### Which of the crystals that contain nitrogen has the wanted elastic constant C44

Question: which of the 14 crystals that contain nitrogen reaches an elastic constant C44 of 92.2 GPa, within 6.0 GPa? It is answered by calculating one candidate at a time with MACE-MPA-0 in MACE.

Given data: the formation energy of every candidate, taken from earlier calculations.

```
candidate   structure  formation energy (eV/atom)
Ga7As3PN3         R3m                       -0.16
Al2Ga4As5N       P3m1                       -0.27
ZrHf2VN4         P3m1                       -1.52
HfTiCN          P-6m2                       -1.24
Ta2Mo2CN3        P3m1                       -0.55
Ti3Nb3C2N4       P3m1                       -1.17
AlGa2BN4         P3m1                       -0.65
Zr5C2N3          R-3m                       -1.45
V5CN4            R-3m                       -0.92
Hf4Cr2BN        P-3m1                       -0.27
AlN          wurtzite                       -1.46
ZrHf5N6         P-6m2                       -1.77
ThN         rock salt                       -1.63
TiMnN           I-4m2                       -0.82
```

For crystals that contain nitrogen, earlier results suggest that a higher formation energy mostly comes with a lower elastic constant C44. The candidates are picked with this in mind. The first candidate is HfTiCN, with an elastic constant C44 of 104.9 GPa. To bring the value down, Ti3Nb3C2N4 is taken next, since its formation energy is higher (-1.17 eV/atom). The result is 175.8 GPa. This is a step in the wrong direction: Ti3Nb3C2N4 does not follow the rule of thumb, showing that formation energy is not the only factor. The search continues. Since the value is too high, the search moves to a higher formation energy. The choice is Ga7As3PN3 (-0.16 eV/atom), which gives 33.2 GPa. Next comes Ta2Mo2CN3, whose formation energy of -0.55 eV/atom is nearest to -0.58 eV/atom, where a straight line through the last two results reaches the target. It gives 95.7 GPa. This is the crystal that was looked for, so the search ends here.